Using PBE0@PBE in GPAW, we look for the strain along [100] under uniaxial stress that brings the band gap of AlIn3N4 (Pm) to 1.983 eV, within 0.010 eV. Before these calculations, the structures had been relaxed with another method, r2SCAN. Keep in mind that the settings are fixed in advance. Only -2, -1, 0, +1 and +2 % can be used.

A first calculation at +1 % yields 1.918 eV.
This is too low, and a single run does not show which way to go. So a second run is made at -1 %. It gives 2.029 eV.
A straight line through the last two runs reaches the target at about -0.2 %. The nearest available setting is 0 %, which gives 1.976 eV.
With this result close enough to 1.983 eV, the search ends after three runs.